# Finding the biaxial strain in the (001) plane at which HfCo2Si2 (I4/mmm) reaches a target strain normal to the plane

The task is to find the biaxial strain in the (001) plane at which HfCo2Si2 (I4/mmm) has a strain normal to the plane of -1.03 %, to within 0.20 %. Each run uses PET-OMat-S in UPET 0.3.1. Runs can only be done at -2.4, -1.2, +1.2 and +2.4 %. Nothing in between is available.

At +2.4 %, the first calculation yields -1.85 %. So far the result is too low. It is known that a crystal that is stretched in a plane usually gets thinner across it. This points to -1.2 % as the next setting, and it gives 1.02 %. A straight line through the two latest runs crosses the target at about +1.4 %. The run at +1.2 %, nearest to this, gives -0.92 %. This lies within the tolerance, and the search ends.